Selecting from crystals of three elements by effective hole mass

We are given 9 crystals of three elements. We look for one whose effective hole mass equals 0.436 mₑ to within 0.040 mₑ. Each candidate is calculated separately with rev-vdW-DF2 in CP2K. The crystal structures were relaxed beforehand with PBE. The table lists the minimum direct gap of each candidate. These values come from earlier calculations.

| candidate | structure | minimum direct gap (eV) |
|---|---|---|
| TiSi5C6 | R3 | 2.1 |
| K2TiAs2 | Ibam | 0.3 |
| ZrSi5C6 | R3 | 1.9 |
| HfSi5N8 | Pm | 2.9 |
| ScBN2 | P3m1 | 2.1 |
| Sc4InN5 | Immm | 0.8 |
| SiGe3O8 | C2/m | 1.9 |
| SiSnC2 | I-42d | 1.4 |
| KSbSe2 | P2/c | 1.2 |

Among crystals of three elements, a larger minimum direct gap mostly goes with a larger effective hole mass. This is known from earlier results. It helps us choose the next candidate. The first candidate is ZrSi5C6. Its effective hole mass comes out as 1.102 mₑ. That value is too high. A smaller minimum direct gap should help, so we try Sc4InN5 (0.8 eV). The result is 0.461 mₑ. This is within the tolerance. So this crystal is the one we were looking for.